On the pressure required for a prescribed band gap of Li2NbBiO6 (R-3)

This study seeks the pressure that brings the band gap of Li2NbBiO6 (R-3) to 2.702 eV, within 0.020 eV, by means of HSE06@PBE calculations with GPAW 26.7.0. Prior to these calculations, all structures had been relaxed using PBE. The set of settings at which runs were possible comprises 0, 2, 4, 6 and 8 GPa and no others.

We begin at 8 GPa, which gives 3.124 eV.

A result that is too high at the outermost setting leaves only one direction open. The subsequent run therefore used 4 GPa, for which the value was 2.934 eV.

The straight line through the preceding two runs meets the target at roughly -0.9 GPa. At the nearest available setting, 0 GPa, the result is 2.715 eV.

This value lies within the tolerance, and the search therefore ends after three runs.